# Crystals of space group P-4m2 that contain platinum: locating a crystal with a chosen density

Target: a density of 12.57 g/cm³, within 0.20 g/cm³. Candidates: 9 crystals of space group P-4m2 that contain platinum. Method: PET-OMat-S in UPET 0.3.1, one candidate per run. Below, each candidate appears with its known mean atomic mass.

| candidate | mean atomic mass (u) |
|---|---|
| Fe3Co2Pt3 | 108.83 |
| VFeNi3Pt3 | 108.51 |
| Mn3Co3Pt2 | 91.47 |
| FeCoNi3Pt3 | 109.51 |
| Mn3PtN | 74.78 |
| Nb6AlPt | 97.44 |
| Zr4Hf2Ni3Pt3Ge6 | 106.61 |
| Fe3Ni3Pt2 | 91.72 |
| PtSnS4 | 73.67 |

The choice follows a trend from earlier results for crystals of space group P-4m2 that contain platinum: where the mean atomic mass is higher, the density is mostly higher. The first candidate is Nb6AlPt. Its density comes out at 9.16 g/cm³. Since the value is too low, we try FeCoNi3Pt3. Its mean atomic mass of 109.51 u is higher. The result is 14.09 g/cm³. The last two results suggest, by a linear estimate, a mean atomic mass of about 105.79 u. Zr4Hf2Ni3Pt3Ge6 is closest among those left, at 106.61 u. It yields 9.63 g/cm³. By a straight line through the last two points, the target lies near a mean atomic mass of 108.52 u. We take VFeNi3Pt3, with 108.51 u, and obtain 13.71 g/cm³. We report a negative result. Based on the data and the selection rule, the sought crystal should have a mean atomic mass from 106.61 u to 108.51 u. The remaining candidates all lie outside this interval. VFeNi3Pt3 came closest, with 13.71 g/cm³.